Calculations with PBEsol+DMFT, performed in w2dynamics, are used to determine the biaxial strain in the (010) plane at which MnB (Cmcm) attains a maximum lasting d-shell moment of 1.19 μB, to within 0.01 μB. The geometries were not optimised in this step, having previously been relaxed with PBEsol. The DMFT results are for the paramagnetic state at 600 K. The set of settings at which calculations were possible is limited to -1.6, -0.8, 0, +0.8 and +1.6 %.

The starting point is 0 %, for which the calculation returns 1.08 μB. Being too low, the first value calls for a second run, since the appropriate direction cannot be inferred from one result. At -1.6 %, the value is 0.99 μB. On a linear estimate from the last two points, the target should be reached at roughly +1.96 %. At +1.6 %, the nearest setting available, the calculation gives 1.19 μB. This lies within the tolerance around the target of 1.19 μB, and the search ends after three runs.